## Selection of a crystal by Debye temperature from crystals of space group Pmmn

The question is which of 13 crystals of space group Pmmn has a Debye temperature of 277.58 K, within 20.00 K. The Debye temperature is calculated with PET-OMat-S in UPET 0.3.1, one candidate at a time. The table below lists the candidates together with their mean nearest-neighbour distance, taken from earlier calculations.

```json
[
  {"candidate": "NiIr", "mean nearest-neighbour distance (Å)": 2.52},
  {"candidate": "NbVNi4", "mean nearest-neighbour distance (Å)": 2.53},
  {"candidate": "CoCu2Sn", "mean nearest-neighbour distance (Å)": 2.58},
  {"candidate": "ScZrN2", "mean nearest-neighbour distance (Å)": 2.27},
  {"candidate": "Ni3Pd", "mean nearest-neighbour distance (Å)": 2.50},
  {"candidate": "NiPdSi2", "mean nearest-neighbour distance (Å)": 2.39},
  {"candidate": "VNi4Mo", "mean nearest-neighbour distance (Å)": 2.53},
  {"candidate": "Sc4GaInN6", "mean nearest-neighbour distance (Å)": 2.21},
  {"candidate": "SrLaPd4Ge4", "mean nearest-neighbour distance (Å)": 2.71},
  {"candidate": "HfVNi4", "mean nearest-neighbour distance (Å)": 2.49},
  {"candidate": "ScInN2", "mean nearest-neighbour distance (Å)": 2.26},
  {"candidate": "CuAg", "mean nearest-neighbour distance (Å)": 2.68},
  {"candidate": "VNi3", "mean nearest-neighbour distance (Å)": 2.48}
]
```

Earlier results for crystals of space group Pmmn show that those with a larger mean nearest-neighbour distance mostly have a lower Debye temperature, and this trend guided the choice.

For ScZrN2, the first crystal calculated, the Debye temperature is 740.76 K. This is too high, so a crystal with a larger mean nearest-neighbour distance is taken next: SrLaPd4Ge4, with a mean nearest-neighbour distance of 2.71 Å. It gives 241.73 K. A straight line through the last two results puts the target at a mean nearest-neighbour distance of about 2.68 Å. Of the remaining candidates, CuAg comes closest with 2.68 Å, and it gives 222.01 K. For CuAg, the value went in the opposite direction to that expected, so the mean nearest-neighbour distance alone does not determine the outcome. As the value is below the target, NbVNi4 is chosen next for its smaller mean nearest-neighbour distance of 2.53 Å, and it gives 425.56 K. The value being too high, the search turns to CoCu2Sn, which has a larger mean nearest-neighbour distance (2.58 Å). Its calculated value is 277.41 K. Its result meets the target of 277.58 K within the tolerance, which identifies it as the crystal sought.